Using the strain along [0001] under uniaxial stress to bring the minimum direct gap of WSe2 (P6_3/mmc) to a chosen value

The question was at which strain along [0001] under uniaxial stress the minimum direct gap of WSe2 (P6_3/mmc) would reach 1.830 eV, within 0.007 eV, and we answered it with GFN1-xTB calculations in tblite 0.8.0. Only the settings -4.5, -3, -1.5 and 0 % are admissible for the calculations.

Our first try was at -1.5 %, which came out at 1.932 eV. That was too high, and from one run we could not tell which way to move, so we ran a second one at 0 %. It gave 1.970 eV. From the last two runs, a linear estimate gave about -5.5 %. We could not run exactly there, so we took -4.5 % and got 1.827 eV. This was close enough to 1.830 eV, so no further runs were needed.